### In search of the right pressure: the density of ZnS (R3m)

At which pressure does the density of ZnS (R3m) come to 4.21 g/cm³, within 0.01 g/cm³? I tried to answer this with PBEsol calculations in the unnamed code. Only the following settings could be computed: 0, 0.3, 0.7 and 1.5 GPa.

I started at 1.5 GPa and got 4.29 g/cm³.

So far the value was too high. It is well established that pressure raises the density, so the next setting to try was 0.7 GPa, and it gave 4.25 g/cm³.

By a straight line through the last two points, the target should lie around −0.10 GPa. At 0 GPa, the nearest setting, the result is 4.21 g/cm³.

Since this is within the tolerance, there was no need for another run.